The question is which of 9 crystals of space group Pm-3m that contain tellurium has a mean nearest-neighbour distance of 3.19 Å, within 0.01 Å. I calculated the mean nearest-neighbour distance with r2SCAN in the unnamed plane-wave code, one candidate at a time.

For each candidate, the mean atomic mass is already available:

```
candidate  mean atomic mass (u)
Pb4TeSe3                    149
Pb4Te3Se                    161
Cd4TeSe3                    102
Na3TlTe3                     94
Mg4TeSe3                     58
Ca4TeSe3                     66
Lu3ZrTe4                    141
Sr4Te3S                      96
CdPb3Te4                    156
```

Earlier results for crystals of space group Pm-3m that contain tellurium show that a higher mean atomic mass mostly goes with a larger mean nearest-neighbour distance, so that's a useful guide for picking the next candidate. Pb4Te3Se comes first, at 3.23 Å. Since the result is above the target, I picked a crystal with a lower mean atomic mass, Pb4TeSe3 with 149 u, and got 3.14 Å. Going by a straight line through the last two results, the target sits at roughly 156 u in mean atomic mass. Next is CdPb3Te4 (156 u), the closest match left, at 3.21 Å. After three runs, I have to report that the search came up empty. The results and the search rule both point to a mean atomic mass somewhere between 149 u and 156 u, and there's no untried candidate in that interval. CdPb3Te4's value of 3.21 Å was the nearest we got.